## Crystals of space group Cm that contain nitrogen: picking one by its band gap

Out of 16 crystals of space group Cm that contain nitrogen, we look for one with a band gap of 1.255 eV, within 0.100 eV, and compute the band gap one candidate at a time with PBEsol in GPAW. We take the crystal structures as relaxed beforehand with PBE, and compute everything here on top of them.

The mean atomic mass is known for each crystal, and we list it below:

<table>
<tr><th>candidate</th><th>mean atomic mass (u)</th></tr>
<tr><td>Al3Ga2As3N2</td><td>47.32</td></tr>
<tr><td>ScAlIn4N6</td><td>51.27</td></tr>
<tr><td>Sc2Al3GaN6</td><td>27.05</td></tr>
<tr><td>Al2Ga2AsN3</td><td>38.79</td></tr>
<tr><td>Ga2In4As3N3</td><td>72.13</td></tr>
<tr><td>YAl2N3</td><td>30.82</td></tr>
<tr><td>Sc2Al3InN6</td><td>30.81</td></tr>
<tr><td>Y3Al3In2N8</td><td>43.09</td></tr>
<tr><td>ScGaN2</td><td>35.67</td></tr>
<tr><td>SiGeN2O</td><td>28.95</td></tr>
<tr><td>AlGa3As3N</td><td>59.37</td></tr>
<tr><td>HfSiN2O</td><td>50.12</td></tr>
<tr><td>AlGaIn3As3N2</td><td>69.39</td></tr>
<tr><td>Al2In4P3N3</td><td>54.02</td></tr>
<tr><td>Ga2B3As2N3</td><td>36.37</td></tr>
<tr><td>AlGaIn2N4</td><td>47.80</td></tr>
</table>

If we look at earlier results for crystals of space group Cm that contain nitrogen, a higher mean atomic mass mostly comes with a smaller band gap. We choose the next candidate with that in mind.

The first candidate is Ga2B3As2N3, which gives 0.411 eV.

That is too low, so we pick a crystal with a lower mean atomic mass: Sc2Al3GaN6, at 27.05 u, which gives 1.320 eV.

So this is the crystal we are looking for, and we stop after two runs.